The aim is to find the strain along [001] under uniaxial stress at which SiGeSn2O8 (Cmm2) has a mean nearest-neighbour distance of 1.869 Å, to within 0.001 Å. Calculations were carried out with rigid-ion Morse in LAMMPS. The setting may take the values -4.5, -3, -1.5 and 0 % and no others.

The first run, at 0 %, gives 1.897 Å. The result up to this point is too high. Given that stretching a crystal usually moves its atoms apart, the setting -1.5 % is taken next, and it gives 1.891 Å. Since the last change was in the correct direction but insufficient, -4.5 % is tried next and yields 1.869 Å. The result is within the tolerance, so no further runs are needed. The search required three runs in total.